At which pressure does the mean nearest-neighbour distance of HfTaC2 (P4/mmm) reach 2.221 Å, within 0.002 Å? Calculations with r2SCAN in VASP 6.6.1 answer this. Only the values 0, 5, 10, 15 and 20 GPa can be sampled in the calculations.

The search begins at 0 GPa, which gives 2.264 Å. The value is too high at this point. We moved to 10 GPa, since pressure usually brings the atoms closer together. The new value is 2.240 Å. A linear estimate from the last two runs puts the target near 17.9 GPa. The closest setting is 20 GPa. It gives 2.220 Å. With 2.220 Å at 20 GPa, the target of 2.221 Å is met. In total, three runs were made.

The runs are collected in the table that follows, in the order they were carried out.

| pressure (GPa) | mean nearest-neighbour distance (Å) |
|---|---|
| 0 | 2.264 |
| 10 | 2.240 |
| 20 | 2.220 |